# Finding the biaxial strain in the (0001) plane that gives Pb4TeSe2S (R3m) a chosen volume per atom

For Pb4TeSe2S (R3m), we search for the biaxial strain in the (0001) plane that brings the volume per atom to 30.807 Å³, accepting any result within 0.030 Å³. All runs use PBE in VASP 6.6.1. Runs are available at -1, -0.5, 0, +0.5 and +1 % and at no other settings.

The search opens with a run at 0 %, which gives 30.526 Å³. The value obtained so far is too low. Since stretching a crystal usually gives it more volume, the next run uses +0.5 %, which gives 30.676 Å³. At +1 %, the available setting closest to the linear estimate of +0.94 % from the last two runs, the result is 30.823 Å³. This is within the tolerance, so the search is complete.